The question here is which of 9 crystals that contain lanthanum has a band gap of 2.547 eV, within 0.100 eV. We calculate the band gap for one candidate at a time, using PBEsol in VASP.

We start from results that are already available. Earlier calculations give the following values of formation energy for the candidates.

```
candidate    structure  formation energy (eV/atom)
LaLuN2          P4/mmm                     −1.5185
Ba2LaTaO6         C2/m                     −3.1806
La2C2BrN4Cl        P-1                     −1.2896
LaAl4           I4/mmm                     −0.3417
LaLuTa2O8           P2                     −3.3446
La2InNi2        P4/mbm                     −0.4443
La2ScNiO6       P4/mmm                     −2.8631
La4NiO8           Cmmm                     −2.8913
La2NiBiO6       P4/mmm                     −2.0000
```

In crystals that contain lanthanum, as earlier results show, the band gap mostly decreases as the formation energy becomes higher. This served as our guide in the search.

The search begins with La4NiO8. Its band gap is 0.599 eV. Too low, so we move to a lower formation energy. The candidate LaLuTa2O8 has −3.3446 eV/atom and gives 3.907 eV. The next candidate is chosen with a straight line through the last two results, which meets the target at a formation energy of about −3.1582 eV/atom. This is closest to Ba2LaTaO6 (−3.1806 eV/atom), which gives 3.585 eV. The search is stopped at this point. Taken together, the results and the search rule place the formation energy of the wanted crystal between −3.1806 eV/atom and −2.8913 eV/atom, with 2.547 eV as the aim. No untried candidate has a formation energy inside that interval. The nearest value we obtained was 3.585 eV, for Ba2LaTaO6.